The goal is to find the biaxial strain in the (100) plane at which the in-plane stress of GaCuW2O8 (P2) comes to -1.947 GPa, give or take 0.400 GPa. The tool for this is PBEsol, run in VASP. The calculations could be run only at -1.5, -0.75, +0.75 and +1.5 %.

We start at -1.5 %. The result is -4.239 GPa.

The result is too low. Basic physics says that more stretching needs more tensile stress. This makes -0.75 % the sensible next setting. It returns -2.092 GPa. It lies within the tolerance of the target. No further run is needed.